# Matching a wanted shear modulus among crystals of three elements

Which of 15 crystals of three elements has a shear modulus of 23.6 GPa, within 2.0 GPa? I calculated the shear modulus with PBE in the unnamed code, one candidate at a time.

I started from earlier calculations, which provide the volume per atom of every candidate, as listed below.

```
candidate,structure,volume per atom (Å³)
GeSnF4,C222_1,19.292
AlRu4Ge3,Im-3m,13.781
Sc2Si2O7,C2/m,11.783
Y2Al8Co,P4/mmm,18.059
Si4Ge5Pb,I-4m2,23.870
AlIn3N4,Pm,14.550
ZnSn3Te4,Pm-3m,30.784
GeSn4C3,P-43m,19.414
Cu3Au5Sn8,C2/m,22.090
YTiO3,cubic perovskite,11.719
TaSeO,Cmmm,16.794
Al3BP4,P-43m,18.368
W2MoSn6,C222,19.912
Al2SbAs,P3m1,26.723
Mn2AlGa,Pmmm,13.310
```

For crystals of three elements, earlier results show a clear tendency: a larger volume per atom mostly comes with a lower shear modulus. I let this guide the choice.

The search opens with AlRu4Ge3, whose shear modulus turns out to be 78.1 GPa.

That is too high, so next comes a crystal with a larger volume per atom: Al2SbAs, with 26.723 Å³. It gives 32.3 GPa.

A linear estimate points to a volume per atom of roughly 29.181 Å³. Among the remaining crystals, ZnSn3Te4 is closest at 30.784 Å³, and its result is 24.8 GPa.

With this, the search is over: this crystal is the one I was after.